### Adjustment of the volume per atom of Al3GaIn2Sb6 (Cm) through the share of Sb replaced by As

Runs at different values of the share of Sb replaced by As were performed with PBEsol in VASP in order to bring the volume per atom of Al3GaIn2Sb6 (Cm) to 24.68 Å³, within 0.30 Å³. Only the settings 0, 16.7, 66.7, 83.3 and 100 % could be sampled in the runs.

The initial run is performed at 0 % and gives 30.86 Å³.

A value that was too high was obtained at the extreme setting used first, so that only one side of the range was left to be searched. The calculation with 16.7 % gave 29.76 Å³.

A straight line through the last two results reaches the target at about 94 %. The nearest available setting, 100 %, gives 24.53 Å³.

Since the deviation from 24.68 Å³ is within the tolerance, this setting was accepted and the search was terminated after three runs.